The question here is at which isotropic strain the pressure of KF (rock salt) reaches 8.5 GPa, within 0.6 GPa. We answer it with PBE calculations in the unnamed code. The list of possible settings is short: -5.94, -3, -2.09, +4.05 and +4.79 %. Nothing outside that list can be run.

The first run is at +4.05 %, and it gives −2.6 GPa. The result is too low. It helps to recall that compressing the lattice raises the pressure. Following that, we try −3 %, which gives 3.3 GPa. We moved in the right direction but fell short. The next run is further on, at −5.94 %, and gives 8.3 GPa. That is within the tolerance, and the search stops after three runs.